## Matching a required band gap within a set of crystals that contain lanthanum

The search is for a crystal among 9 crystals that contain lanthanum whose band gap is 3.5 eV within 0.1 eV. Calculations with r2SCAN in the unnamed code are done for one candidate at a time. For each candidate, formation energy is already known from earlier calculations and is listed here:

| candidate | structure | formation energy (eV/atom) |
|---|---|---|
| La2TiNiO6 | Fm-3m | -3.14 |
| SrLaAgTeO6 | F-43m | -1.98 |
| LaY3Al4O12 | Im-3m | -3.54 |
| La4InSnPb4 | P4/m | -0.70 |
| ThLa3Zn2 | Fmm2 | -0.16 |
| LaSc2N3 | P-3m1 | -1.80 |
| LiLaZrTiO6 | P2/m | -3.31 |
| La2AlBiO6 | P4/mmm | -2.55 |
| La7Sc | P-6m2 | 0.04 |

Previous results on crystals that contain lanthanum were used as a guide. For these, a higher formation energy has mostly been accompanied by a smaller band gap.

The search begins with La2AlBiO6. Its band gap comes out as 0.0 eV.

The value is too low. A candidate with a lower formation energy, LaY3Al4O12 at -3.54 eV/atom, was calculated next and yields 3.6 eV.

The search therefore stops here, since this is the crystal that was sought.